The aim is to find which of 9 crystals of space group I-42m has a band gap of 1.15 eV to within 0.10 eV. Candidates are taken one at a time and calculated with AM05 in VASP 6.6.1. The crystal structures had been relaxed with r2SCAN before these calculations. The mean atomic mass is known beforehand for all candidates and is given in the following table.

| candidate | mean atomic mass (u) |
|---|---|
| ZrHf2SnS8 | 68.62 |
| LaLuTi2O6 | 50.56 |
| ZrHf2SnO8 | 57.91 |
| FeCu2SnSe4 | 77.19 |
| MgAg2SnS4 | 60.87 |
| BaHfAl2O6 | 46.58 |
| LaLuSc2O6 | 49.98 |
| Cu2HgSnS4 | 71.83 |
| BeAl2SiAs4 | 48.84 |

In crystals of space group I-42m, as earlier results show, the band gap mostly decreases as the mean atomic mass becomes higher. This served as our guide in the search.

The search begins with LaLuTi2O6. Its band gap is 0.00 eV.

Since the value is too low, the next choice is BaHfAl2O6, with a lower mean atomic mass of 46.58 u. Its result is 3.44 eV.

A straight-line estimate through the latest two results gives a mean atomic mass of about 49.23 u. Of the candidates not yet calculated, BeAl2SiAs4 lies nearest, at 48.84 u, and yields 1.13 eV.

Since this crystal meets the target, we stop here.